Among 10 crystals that contain gallium, the crystal with a band gap of 1.640 eV, within 0.100 eV, was searched for by calculating candidates individually with GLLB-SC in GPAW. The structures were not relaxed in this step but had already been optimised with PBEsol.

The mean atomic mass, which is already known for every candidate, is listed below.

```
candidate       structure  mean atomic mass (u)
ScAlGa4In2Se12         P1                 76.41
Na2Ga2Te3Se          Fmm2                 80.90
Ga3As2P              Imm2                 65.00
Zn2AlGa2InO8           Pm                 38.57
ScGaBi2O6              R3                 62.86
Ga2AsP               Cmm2                 61.34
LiGaTe2             I-42d                 82.97
Ga3AlN4                Cc                 36.52
Ga3As2P              Pmm2                 65.00
GaAgTe2             I-42d                108.20
```

For crystals that contain gallium, previous calculations indicate that those with a higher mean atomic mass mostly have a smaller band gap, and the next candidate was chosen on this basis.

We began with Zn2AlGa2InO8, for which the band gap was calculated to be 3.491 eV.

Since the value was too high, Ga3As2P (Imm2) was calculated next, its mean atomic mass of 65.00 u being higher. The result was 1.635 eV.

This crystal thus satisfies the target of 1.640 eV and concludes the search.